### Search over strain along [010] under uniaxial stress for a wanted transverse strain of MgHfSi2O7 (C2)

What strain along [010] under uniaxial stress brings the transverse strain of MgHfSi2O7 (C2) to −0.97 %, within 0.09 %? This was settled by calculations with MACE-MPA-0, using MACE 0.3.16. Only -3, -1.5, +1.5 and +3 % are available as settings for these runs.

A first run was made at +1.5 % and gave −0.47 %. So far the value is too high. The next setting, +3 %, was picked on the side indicated by the fact that a crystal that is stretched in one direction usually shrinks across it, and it gave −0.95 %. The target of −0.97 % is met within the tolerance, so no further runs were needed.